**Tuning the effective hole mass of CaAlSiH (P3m1) by biaxial strain in the (0001) plane**

For CaAlSiH (P3m1), the biaxial strain in the (0001) plane is sought at which the effective hole mass equals 0.376 mₑ within 0.006 mₑ. All runs use GLLB-SC in GPAW 26.7.0. The crystal structures had been relaxed with PBEsol before these calculations. Runs exist for -3, -2, -1 and 0 % only.

The first run, at -3 %, gives 0.494 mₑ. Too high a value at the very first setting, which lies at one end of the range, leaves settings on one side only. Of these, -1 % is tried next and gives 0.394 mₑ. The last step went the right way but not far enough, so the next run goes further, to 0 %. It gives 0.380 mₑ. That result meets the target of 0.376 mₑ within the tolerance, so no further runs are needed.